Screening crystals that contain tantalum for a specified transverse speed of sound

The target is a transverse speed of sound of 1.05 km/s, within 0.08 km/s, among 13 crystals that contain tantalum. Calculations with PET-OMat-S in UPET were done for one candidate at a time. The mean nearest-neighbour distance of each candidate is already known from earlier calculations and is listed in the table below.

```json
[
  {"candidate": "Hf2Ta2NbCN4", "structure": "Cm", "mean nearest-neighbour distance (Å)": 2.1789},
  {"candidate": "Ta4CN", "structure": "P2_1/m", "mean nearest-neighbour distance (Å)": 2.1852},
  {"candidate": "TaTlPt", "structure": "half-Heusler", "mean nearest-neighbour distance (Å)": 2.7373},
  {"candidate": "TaW2MoP4", "structure": "Amm2", "mean nearest-neighbour distance (Å)": 2.4775},
  {"candidate": "TiTa2NbO8", "structure": "C2/m", "mean nearest-neighbour distance (Å)": 2.0307},
  {"candidate": "TaNi6Ir2Si3", "structure": "Pm", "mean nearest-neighbour distance (Å)": 2.3847},
  {"candidate": "Ta3NbN4", "structure": "C2/c", "mean nearest-neighbour distance (Å)": 2.2136},
  {"candidate": "Zr2TaSi2", "structure": "P4/mbm", "mean nearest-neighbour distance (Å)": 2.5944},
  {"candidate": "MgTaHg6", "structure": "P-6m2", "mean nearest-neighbour distance (Å)": 2.9985},
  {"candidate": "Ti4TaC5", "structure": "R-3m", "mean nearest-neighbour distance (Å)": 2.1777},
  {"candidate": "TaMo2", "structure": "CdI2 type", "mean nearest-neighbour distance (Å)": 2.7598},
  {"candidate": "TaNbCr2N2", "structure": "P4mm", "mean nearest-neighbour distance (Å)": 2.0880},
  {"candidate": "Ta2GaC", "structure": "R3m", "mean nearest-neighbour distance (Å)": 2.3446}
]
```

In earlier results for crystals that contain tantalum, the mean nearest-neighbour distance and the transverse speed of sound mostly move in opposite directions, with a larger mean nearest-neighbour distance going with a lower transverse speed of sound, and this guided the choice.

I began with Ta2GaC, which gives 2.89 km/s.

As this is too high, a crystal with a larger mean nearest-neighbour distance was needed, and MgTaHg6, at 2.9985 Å, gives 1.07 km/s.

This lies close enough to the target of 1.05 km/s, so the search ended with this crystal after two runs.